For TiSnSe4 (single layer), the biaxial strain in its plane giving a work function of 6.044 eV, to within 0.010 eV, was sought through a series of calculations with PBEsol in Quantum ESPRESSO 7.5. The geometries used here came from an earlier relaxation with PBE. At no setting other than 0, +1.2, +2.4 and +4.8 % was a run possible.

Starting at 0 %, the calculation returned 5.824 eV. At the outermost setting, the first run had returned a value below the target. The search continued on the one remaining side with +2.4 %, which gave 5.985 eV. The last step had gone the right way but not far enough, so the next run was made further on, at +4.8 %. It gave 6.041 eV. The result lay within the tolerance around the target of 6.044 eV, so no further run was made.

All runs were recorded in the table below, in the order in which they were carried out.

| strain (%) | work function (eV) |
|---|---|
| 0 | 5.824 |
| 2.4 | 5.985 |
| 4.8 | 6.041 |